We searched among 14 crystals that contain selenium for one with a mean nearest-neighbour distance of 2.447 Å, within 0.020 Å, calculating the mean nearest-neighbour distance with PET-MAD-S 1.6+D3(BJ) in UPET for one candidate at a time. For all candidates, the mean atomic mass is available in advance and is summarized below.

| candidate | structure | mean atomic mass (u) |
|---|---|---|
| W2Mo2Se3S5 | P3m1 | 80 |
| W2TeSe3 | C2/m | 122 |
| W3MoSe2S6 | Imm2 | 83 |
| GaTlTeSe | P-6m2 | 120 |
| GaTlTeSe | R3m | 120 |
| Bi3SbTe3Se3 | Cm | 137 |
| Sb2Se3 | R-3m | 96 |
| Bi2Sb2Te3Se3 | Pm | 128 |
| Mo4SeS7 | Pm | 57 |
| BiSbTe2Se | C2/m | 133 |
| GaInTeSe | P3m1 | 98 |
| Hf4TiSe10 | C2/m | 103 |
| H4SeCN2 | Pmc2_1 | 15 |
| Sb4Te4SeS | Cm | 111 |

Earlier results for crystals that contain selenium show that those with a higher mean atomic mass mostly also have a larger mean nearest-neighbour distance, and this trend guided the choice among the candidates. The first candidate, GaTlTeSe (P-6m2), gives a mean nearest-neighbour distance of 2.628 Å. This is above the target, so we turned to a crystal with a lower mean atomic mass, namely Hf4TiSe10 (103 u), which gives 2.625 Å. As the value lies above the target, the search continued with Sb2Se3, which has a lower mean atomic mass of 96 u and gives 2.830 Å. The result for Sb2Se3 did not follow the expected trend and moved away from the target, a reminder that the mean atomic mass is not all that matters. The search went on from there. As the value lies above the target, the search continued with Mo4SeS7, which has a lower mean atomic mass of 57 u and gives 2.413 Å. The value falls short of the target, and we therefore selected W2Mo2Se3S5, whose mean atomic mass of 80 u is higher. Its calculation gives 2.437 Å. Its value matches the target of 2.447 Å within the tolerance, so this is the crystal that was sought.